## Finding a crystal with a given defect formation energy among point defects in crystals that contain arsenic

Question: which of 14 point defects in crystals that contain arsenic has a defect formation energy of 0.44 eV, within 0.10 eV? The defect formation energy is calculated for one candidate at a time with r2SCAN+rVV10 in the unnamed code.

Known outward shift of the neighbours per candidate, taken from previous calculations:

| candidate | crystal structure | defect | mean outward shift of neighbours (Å) |
|---|---|---|---|
| Al4In3As7 | R3m | As vacancy (site 4 of 7), cell of 41 atoms | -0.173 |
| AlIn2As2P | Imm2 | As-on-Al antisite, cell of 30 atoms | 0.120 |
| Al4Ga4Sb5As3 | Cm | Ga vacancy (site 2 of 4), cell of 31 atoms | -0.219 |
| Al3GaIn2As6 | C2/m | In vacancy, cell of 35 atoms | -0.112 |
| SrCu4As2 | R-3m | Sr vacancy, cell of 27 atoms | -0.022 |
| Al2In3As5 | R3m | In-on-Al antisite (site 1 of 2), cell of 40 atoms | 0.127 |
| Nb2AsC | P6_3/mmc | As vacancy, cell of 31 atoms | 0.022 |
| LiAsSe2 | C2/m | Se vacancy (6-fold site), cell of 31 atoms | -0.065 |
| NaFeAs | P4/nmm | Na vacancy, cell of 23 atoms | -0.011 |
| Al4Ga3AsP6 | R3m | Ga-on-Al antisite (site 3 of 4), cell of 56 atoms | -0.001 |
| Ga3In4AsP6 | Cm | P-on-In antisite (site 3 of 4), cell of 28 atoms | -0.114 |
| ThSc3As4 | Pm-3m | Th vacancy, cell of 31 atoms | -0.101 |
| Pd3Pb2As | R-3m | Pb-on-Pd antisite, cell of 24 atoms | 0.112 |
| TaNbAsP | Imm2 | Ta-on-Nb antisite, cell of 36 atoms | -0.003 |

Among point defects in crystals that contain arsenic, those with a larger outward shift of the neighbours have mostly had a lower defect formation energy in earlier results. The choice follows this trend.

First candidate: the Na vacancy in NaFeAs, with a defect formation energy of 1.05 eV.

Since the value is above the target, the As vacancy in Nb2AsC follows, with its larger outward shift of the neighbours of 0.022 Å. It gives 2.64 eV.

Against the rule of thumb, the As vacancy in Nb2AsC lands further from the target. The outward shift of the neighbours alone does not decide the result. A larger outward shift of the neighbours should lower the result. Candidate the In-on-Al antisite in Al2In3As5 (0.127 Å) gives 0.37 eV.

This crystal is the one sought. Search complete.